At which share of Si replaced by Sn does Si2GeN4 (P2_1/m) reach a maximum zone-centre vibration frequency of 896.5 cm⁻¹, within 20.0 cm⁻¹? This is determined by calculations with MACE-MPA-0+D3(BJ) in MACE 0.3.16. The data set contains runs at 25, 50, 75 and 100 % and at no other settings.

The first run, at 75 %, gives 828.9 cm⁻¹.

This is too low. A single run does not show which direction raises the value, so a second run is made at 100 %. It gives 776.5 cm⁻¹.

From the last two points, a straight line predicts the target at about 43 %. Running at 50 %, the nearest available value, gives 858.4 cm⁻¹.

A linear estimate based on the last two runs gives 27 %. The closest available setting is 25 %. It yields 965.0 cm⁻¹.

The target 896.5 cm⁻¹ is bracketed but not met. The results for 25 % and 50 %, two neighbouring settings, both miss the tolerance. 50 % is the closer of the two, with 858.4 cm⁻¹. A linear fit through both results meets 896.5 cm⁻¹ at about 41 %.